# Search over biaxial strain in the (0001) plane for a prescribed mean nearest-neighbour distance of Al2SbP (P3m1)

Target: mean nearest-neighbour distance of Al2SbP (P3m1) equal to 2.444 Å, tolerance 0.002 Å. Variable: biaxial strain in the (0001) plane. Method: PBE+D3(BJ). Program: GPAW. Runs are available only at the following settings: -4.5, -3, -1.5 and 0 %.

At -3 %, the calculated value is 2.419 Å. As stretching a crystal usually moves its atoms apart, a value that is too low indicates on which side to continue. The next run uses -1.5 % and yields 2.432 Å. Assuming a linear dependence between the last two runs gives -0.1 %. The closest setting available, 0 %, yields 2.445 Å. The search is terminated: the tolerance is satisfied after three runs.